# Exercise: matching a longitudinal speed of sound within a set of crystals that contain lanthanum

We are given 9 crystals that contain lanthanum and need one with a longitudinal speed of sound of 4.3 km/s, to within 0.1 km/s. Candidates are calculated one by one using PET-MAD-S 1.6 in UPET 0.3.1.

For each candidate, the mean nearest-neighbour distance from earlier calculations is listed here.

<table>
<tr><th>candidate</th><th>mean nearest-neighbour distance (Å)</th></tr>
<tr><td>SrLaBi (I4/mmm)</td><td>3.449</td></tr>
<tr><td>LaBi (rock salt)</td><td>3.328</td></tr>
<tr><td>Th3LaZn2 (Fmm2)</td><td>3.064</td></tr>
<tr><td>LaSc2S4I (P4/mmm)</td><td>2.617</td></tr>
<tr><td>Li2La2Si2Ge (Cmc2_1)</td><td>2.726</td></tr>
<tr><td>La4SbAs3 (Pm-3m)</td><td>3.131</td></tr>
<tr><td>La4SbP3 (Pm-3m)</td><td>3.084</td></tr>
<tr><td>LaSc2S4Cl (P4/mmm)</td><td>2.558</td></tr>
<tr><td>La2MgInAg4 (P4/mmm)</td><td>3.118</td></tr>
</table>

Here we rely on earlier results for crystals that contain lanthanum, in which a larger mean nearest-neighbour distance mostly goes together with a lower longitudinal speed of sound. To start, we take La4SbP3, which gives 4.6 km/s. Too high, then. Next is La4SbAs3, whose mean nearest-neighbour distance of 3.131 Å is larger, and it yields 4.3 km/s. With this crystal the search ends after two runs.